The goal is to find, among 13 crystals that contain manganese, one with a formation energy of -2.59 eV/atom to within 0.10 eV/atom. We compute the formation energy candidate by candidate, using r2SCAN in VASP 6.6.1. Here is the mean nearest-neighbour distance for every candidate, taken from earlier calculations:

```
candidate      structure  mean nearest-neighbour distance (Å)
Mn2CdSe2S           Imm2                                 2.49
Mn2Pd5Pt          P4/mmm                                 2.76
HfVMnOs            F-43m                                 2.66
VMnCuF6           P4_2nm                                 2.00
MgMn6Sn6          P6/mmm                                 2.83
SrMnO3          P6_3/mmc                                 2.06
MnCo2Ge          Heusler                                 2.46
Mn2Cd4Se3S3         P3m1                                 2.53
MnSO4               Cmcm                                 1.58
TiMnAlPt           F-43m                                 2.61
MnFe2CoNi6Pd6       I4mm                                 2.53
Sr2MnWO6           Fm-3m                                 2.12
MnCdTe2              R3m                                 2.77
```

Here is what guides the choice: among crystals that contain manganese, a larger mean nearest-neighbour distance mostly goes with a higher formation energy, going by earlier results. Our first calculation is for MnCo2Ge, which comes to -0.31 eV/atom. The value is too high. A crystal with a smaller mean nearest-neighbour distance is taken next, VMnCuF6 (2.00 Å), and gives -2.66 eV/atom. So the search is over, since this crystal is the one being looked for.